We wanted to find the pressure at which the change in volume per atom of HfSnSe4 (P-4m2) came to -2.731 %, within 0.100 %, and answered this with PET-OMat-S calculations in UPET. The available settings were 0.5, 1, 1.5 and 2 GPa, and no calculations were made between or beyond them.

A first run was made at 1 GPa. It gave -1.838 %.

Too high, but one run alone did not reveal which way to move. A run at 2 GPa followed and gave -3.455 %.

Treating the last two results as lying on a straight line gave an estimate of about 1.55 GPa, so the next run was made at 1.5 GPa, yielding -2.670 %.

This was within the tolerance of the target, and the search ended after three runs.